Calculations with PBEsol, run in VASP, were set up to find the biaxial strain in the (001) plane at which the band gap of MgSc4ZnSe8 (F-43m) reached 0.40 eV, give or take 0.01 eV. Only a fixed set of settings was available for the simulations: -3, -2, -1 and 0 %.

The search began at 0 %, which gave 0.42 eV. An extreme setting opened the search and produced a value above the target. The next step therefore went the only way left, to -2 %, where the result was 0.36 eV. The last two runs, joined by a straight line, pointed to roughly -0.7 %. At -1 %, the closest setting on offer, the result was 0.39 eV. That was close enough to 0.40 eV, and the search ended after three runs.